We seek the uniaxial strain along z at which CsPbCl3 (cubic perovskite) has a band gap of 1.70 eV, within 0.01 eV. The calculations use PBEsol in the unnamed code. The available settings are -3, -2.4, -1.8, -1.2, -0.6 and 0 %. No others can be used.

First run: at 0 %, the value is 1.83 eV.

An extreme setting was tried first. The value there is too high. Only one direction is left open. Setting −1.8 % is run next. It yields 1.70 eV. That lies within the tolerance. The search took two runs.